**Thickness of a film with (11-20) faces and the mean nearest-neighbour distance of LiAlO2 (R-3m)**

For LiAlO2 (R-3m), the thickness of a film with (11-20) faces is varied until the mean nearest-neighbour distance lies within 0.0020 Å of 1.8788 Å. The mean nearest-neighbour distance at each setting is calculated with PBEsol in Quantum ESPRESSO 7.5. Runs are available only at 5.6, 7, 8.4 and 9.8 Å.

At 9.8 Å, the starting point, the result is 1.8905 Å. The starting run, at the edge of the range, returned a value above the target. This leaves settings on a single side. The run with 7 Å follows and yields 1.8694 Å. The results at 7 Å and 9.8 Å lie on either side of the target. The run at 8.4 Å in between gives 1.8787 Å. This meets the target of 1.8788 Å within the allowed deviation. No further runs are needed.